Which of 10 crystals of four elements has a formation energy of -2.41 eV/atom, to within 0.08 eV/atom? We calculate the formation energy one candidate at a time with PBEsol in GPAW 26.7.0. The volume per atom of each candidate is known from previous calculations and is given in the table.

```
candidate    structure  volume per atom (Å³)
CsRbPtI6         F-43m                 39.27
ZrHfNb2Si4        Pmmm                 16.34
Ti2FeSeS2           C2                 14.79
BaSr2Zr3O9       P-3m1                 14.22
Na2AgSbBr6       Fm-3m                 32.92
AlGa2In3Te6         Cm                 26.76
Sc2AlGaN4       P4/mmm                 10.19
Si6GeSnO16        C2/m                  8.62
Cd4SiGeO8         P3m1                 13.46
Ti2AlAuO6         Pmm2                 13.53
```

The choice is guided by a trend seen in earlier results for crystals of four elements: a larger volume per atom mostly means a higher formation energy.

1. First we calculate CsRbPtI6 and obtain -1.02 eV/atom.
2. This is too high, so we go to a crystal with a smaller volume per atom: AlGa2In3Te6, whose volume per atom is 26.76 Å³. It gives -0.26 eV/atom.
3. With AlGa2In3Te6, we moved away from the target, which the rule of thumb did not predict. The volume per atom alone does not decide the outcome. The search continues. Since the value is too high, we move to Si6GeSnO16, which has a smaller volume per atom (8.62 Å³). The result is -2.42 eV/atom.

This crystal meets the target of -2.41 eV/atom, so the search stops after three runs.